Among 11 crystals of three elements, I searched for one with a transverse speed of sound of 2.257 km/s, within 0.100 km/s. The calculations used MACE-MPA-0 in MACE, one candidate per run.

Each candidate's volume per atom is known from earlier calculations, as follows:

```
candidate  structure  volume per atom (Å³)
Ta3Nb2C5        C2/m                11.297
Ca3TiO5       I4/mcm                13.654
Ca4As2Se       P-6m2                36.567
Ni4BiAs3        Pmm2                15.794
SiGeS4           I-4                24.284
Ga2CdO4          I-4                15.074
YSc5N6          Pmmm                12.115
Sc3AlN4         C2/m                10.766
In3AsP2        I-4m2                27.611
Ta4NbMo         C2/m                17.704
Cr3WN4         P-6m2                 8.851
```

The choice was guided by earlier results for crystals of three elements. In those, a larger volume per atom mostly came with a lower transverse speed of sound.

The first candidate is YSc5N6. Its transverse speed of sound comes out as 5.777 km/s. The result is above the target. I moved to a crystal with a larger volume per atom, In3AsP2 with 27.611 Å³. It comes out at 2.328 km/s. That matches the target of 2.257 km/s. The search ends with this crystal, after two runs.